The aim is to find which of 9 crystals that contain gallium has an effective electron mass of 0.049 mₑ, within 0.010 mₑ. The effective electron mass is calculated with PBEsol in VASP, one candidate at a time.

From earlier calculations, the band gap is known for every candidate. The values are shown below.

| candidate | structure | band gap (eV) |
|---|---|---|
| Zn2AlGa3O8 | R-3m | 2.786 |
| LaYGa2O6 | P3m1 | 1.216 |
| Al2GaInSb4 | P-42m | 0.299 |
| ZnGa2CdCu2S6 | P1 | 0.474 |
| YGa2N3 | I-4m2 | 1.052 |
| Ga3As2P | I-4m2 | 0.831 |
| Li2GaInO4 | C2/m | 2.851 |
| AlGa5As6 | Pmm2 | 0.632 |
| Ga2Si2O7 | C2/m | 3.651 |

Among crystals that contain gallium, a larger band gap has mostly gone with a larger effective electron mass in earlier results, and the search makes use of this. The first calculation is made for Zn2AlGa3O8 and yields 0.261 mₑ. Since the result is above the target, a crystal with a smaller band gap is chosen next. This is Ga3As2P, whose band gap is 0.831 eV, and its result is 0.053 mₑ. Since this result is within the tolerance of the target value, the search among the candidates is complete.